# Biaxial strain in the (001) plane required for a target maximum zone-centre phonon frequency without LO shift in GeSnO4 (P2_1/c)

The aim is to find the biaxial strain in the (001) plane at which the maximum zone-centre phonon frequency without LO shift of GeSnO4 (P2_1/c) reaches 776 cm⁻¹, within 4 cm⁻¹. This is determined from PET-MAD-S 1.6 calculations in UPET. No runs can be made at settings other than -1.6, -0.8, 0, +0.8 and +1.6 %.

The initial run is at +1.6 %. It gives 698 cm⁻¹. Starting from an extreme setting gave a value that is too low. That leaves settings on one side only, and the next run, with +0.8 %, gives 716 cm⁻¹. A straight line through the last two runs reaches the target at about -1.87 %. The nearest available setting is -1.6 %, which gives 774 cm⁻¹. The value falls inside the tolerance, which ends the search.